This record addresses the following question: at which biaxial strain in the (0001) plane does the density of Al3B3SbP2N3 (P31m) reach 3.706 g/cm³, within 0.007 g/cm³? The answer is determined by calculations with r2SCAN in VASP. Results exist for the settings -0.75, 0, +0.75 and +1.5 % only. Intermediate settings were not computed.

At +0.75 %, the initial calculation yields 3.756 g/cm³. As stretching a crystal usually lowers its density, and the value obtained so far was too high, the search continued with +1.5 %. The result was 3.708 g/cm³. The result is close enough to 3.706 g/cm³, so no further runs are needed. The search took two runs.